Finding a crystal with a wanted surface energy among films with (11-20) faces

The question was which of 10 films with (11-20) faces has a surface energy of 0.513 J/m², within 0.070 J/m². The surface energy had to be calculated with SevenNet-l3i5 in SevenNet 0.13.0 for one candidate at a time. As a starting point, here are the mean nearest-neighbour distances of the candidates from earlier calculations.

```
candidate           crystal structure   film  mean nearest-neighbour distance (Å)
Cd5Te2SeS2(11-20)                 R3m  4.3 Å                               2.5964
Mg3Te2S(11-20)                   P3m1  4.4 Å                               2.5597
Mg2Zn3TeSe4(11-20)                R3m  6.2 Å                               2.4920
SiPbC2(11-20)                  P6_3mc  5.1 Å                               1.8482
NiS(11-20)                  NiAs type  6.8 Å                               2.2168
GaAlN2(11-20)                    P3m1  6.3 Å                               1.8575
ZnAl(11-20)                      R-3m  5.7 Å                               2.5713
TiTaC2(11-20)                    R-3m  7.7 Å                               2.1406
ScAlO3(11-20)                     R-3  7.5 Å                               1.8992
Si3Ge2C(11-20)                   P3m1  5.5 Å                               2.1403
```

In earlier results for films with (11-20) faces, the mean nearest-neighbour distances and surface energies mostly move in opposite directions, a larger mean nearest-neighbour distance going with a lower surface energy. I used this when choosing among the candidates. The first calculation, for Cd5Te2SeS2(11-20), gave 0.166 J/m². To bring the value up, the next crystal needed a smaller mean nearest-neighbour distance. I took Mg2Zn3TeSe4(11-20), with 2.4920 Å, and the result was 0.345 J/m². The result being too low, the next candidate was NiS(11-20), which has a smaller mean nearest-neighbour distance (2.2168 Å). It gave −0.154 J/m². Against the rule of thumb, NiS(11-20) took the value away from the target, which shows that the mean nearest-neighbour distance is not all that counts. The search continued from there. As the value was too low, I moved to ScAlO3(11-20), whose mean nearest-neighbour distance of 1.8992 Å is smaller. It gave 1.380 J/m². A linear estimate from the last two results gives a mean nearest-neighbour distance of about 2.0787 Å. The closest remaining candidate is Si3Ge2C(11-20), with 2.1403 Å, which gave 0.518 J/m². That result identifies the crystal I was looking for, and no further candidates were examined.